Finding the strain along [001] under uniaxial stress that gives SiGeSn2 (Pm) a target volume per atom

Target: a volume per atom of 28.38 Å³ for SiGeSn2 (Pm), give or take 0.03 Å³. The setting to find is the strain along [001] under uniaxial stress. Calculations are done with PBE in GPAW. The available settings are -3, -2, -1 and 0 %. There are no runs at any other setting.

At 0 %, the result is 28.73 Å³. The value so far is too high. Since stretching a crystal usually gives it more volume, the next setting to try is -2 %, on the side that this points to. It gives 28.37 Å³. Inside the tolerance. The search finishes after two runs. Between the runs, interpolation puts exactly 28.38 Å³ at roughly -1.94 %.